Screening films with (110) faces for a given work function

The question is which of 14 films with (110) faces has a work function within 0.04 eV of 2.40 eV. PBE calculations in GPAW are done for one candidate at a time.

Values of the mean nearest-neighbour distance from earlier calculations are available for the candidates and are summarised below.

| candidate | crystal structure | film | mean nearest-neighbour distance (Å) |
|---|---|---|---|
| LiCdAg2(110) | Heusler | 7.0 Å | 2.777 |
| LiGa2Ru(110) | Heusler | 10.7 Å | 2.578 |
| GaAlAs2(110) | P4/mmm | 13.4 Å | 2.618 |
| WMoSi4(110) | P4/mmm | 6.8 Å | 2.558 |
| TaV4(110) | C2/m | 4.1 Å | 2.338 |
| Al3InCu2(110) | Fmm2 | 8.7 Å | 2.555 |
| Al4W(110) | I4/m | 4.6 Å | 2.662 |
| Li3Hg(110) | Fm-3m | 6.9 Å | 2.760 |
| MnFe2Ni(110) | Pmmm | 4.1 Å | 2.424 |
| Mo(110) | bcc | 20.1 Å | 2.698 |
| LiAg2Ge(110) | – | 9 Å, Ag at the surface | 2.736 |
| WSiGe(110) | I4mm | 11.6 Å | 2.568 |
| K(110) | bcc | 18.7 Å | 4.539 |
| ScGa(110) | CsCl type | 14.2 Å | 2.903 |

The choice was guided by earlier results for films with (110) faces, in which a larger mean nearest-neighbour distance mostly comes with a smaller work function.

The first candidate is Li3Hg(110), with a work function of 3.43 eV.

The value exceeds the target. Next is K(110), whose mean nearest-neighbour distance is larger, at 4.539 Å. The result is 2.40 eV.

The search ends here, as this crystal fits the target. In total, two runs were made.